### Screening crystals of space group C2/m for a chosen Young's modulus

We seek a crystal among 9 crystals of space group C2/m with a Young's modulus of 64 GPa, within 10 GPa. The Young's modulus is computed for one candidate at a time. The calculations use SevenNet-0 in SevenNet. Each candidate's volume per atom was calculated before. The values are listed here.

```json
[
  {"candidate": "Zn2Al3", "volume per atom (Å³)": 16.186},
  {"candidate": "Co5Ir", "volume per atom (Å³)": 11.457},
  {"candidate": "CrMo5N6", "volume per atom (Å³)": 9.973},
  {"candidate": "LuFeAg2O4", "volume per atom (Å³)": 14.352},
  {"candidate": "Cr2GaAuO4", "volume per atom (Å³)": 11.986},
  {"candidate": "Hf4CN3", "volume per atom (Å³)": 11.886},
  {"candidate": "Ti4CN3", "volume per atom (Å³)": 9.724},
  {"candidate": "ZrSi2GeO8", "volume per atom (Å³)": 9.638},
  {"candidate": "TiV2CrO8", "volume per atom (Å³)": 12.449}
]
```

The choice rests on earlier results for crystals of space group C2/m. There, a larger volume per atom mostly comes with a lower Young's modulus.

The search begins with Ti4CN3. It gives 390 GPa. The value is too high. We choose LuFeAg2O4, whose volume per atom is larger, at 14.352 Å³. It returns 89 GPa. A straight line through the last two results puts the target at a volume per atom of about 14.736 Å³. Among those left, Zn2Al3 comes nearest, at 16.186 Å³. It gives 25 GPa. The search is complete, with no crystal found. The bounds on the volume per atom are 14.352 Å³ and 16.186 Å³. They come from the results so far together with the guiding rule. Every untried candidate lies outside them. The closest result belongs to LuFeAg2O4, at 89 GPa.